### Locating the biaxial strain in the (0001) plane at which NbP (WC type) reaches a target density

We search for the biaxial strain in the (0001) plane at which the density of NbP (WC type) reaches 6.602 g/cm³ within 0.010 g/cm³, using PBEsol calculations in GPAW. The available settings are limited to -1.5, -0.75, 0, +0.75 and +1.5 %.

Our starting point is −1.5 %, with a result of 6.731 g/cm³. We know that stretching a crystal usually lowers its density. As the present value is too high, the search continues with −0.75 % and obtains 6.668 g/cm³.

From a straight line through the two most recent runs, the target lies at roughly +0.04 %. At 0 %, the closest available setting, we find 6.605 g/cm³. The result meets the target of 6.602 g/cm³ within the tolerance, so the search stops after three runs.